At which biaxial strain in the (0001) plane does the maximum zone-centre phonon frequency without LO shift of BaSi2 (CdI2 type) come to 462.10 cm⁻¹, within 4.00 cm⁻¹? Calculations with PET-MAD-S 1.6, run in UPET, are used to find out. Calculations are available only at -4.5, -3, -1.5 and 0 %.

The first run, at -1.5 %, gives 435.38 cm⁻¹. The value is below the target. One run alone does not indicate the direction, so a second is made at 0 %, giving 415.25 cm⁻¹. On a linear estimate from the two latest runs, the target lies near -3.5 %. The nearest setting is -3 %, giving 461.56 cm⁻¹. That is close enough to the target of 462.10 cm⁻¹, and the search stops after three runs.

Below is the full set of runs, listed in the order performed.

```
strain (%)  max. phonon at Γ, no LO shift (cm⁻¹)
-1.5                                      435.38
0                                         415.25
-3                                        461.56
```